## Finding the pressure that gives W2MoO9 (P4/mmm) the wanted volume per atom

Problem: at which pressure does the volume per atom of W2MoO9 (P4/mmm) reach 13.59 Å³, to within 0.03 Å³? We answer this with PET-OMAD-S calculations in UPET. Keep in mind that calculations are available only at 0, 2.5, 5, 7.5 and 10 GPa, so the answer has to be one of these settings.

Starting at 0 GPa, we find 13.73 Å³. So far the result is too high. Recall that pressure lowers the volume per atom. Following that, we try 2.5 GPa next and obtain 13.59 Å³. The run at 2.5 GPa gives 13.59 Å³ and meets the target of 13.59 Å³, after two runs.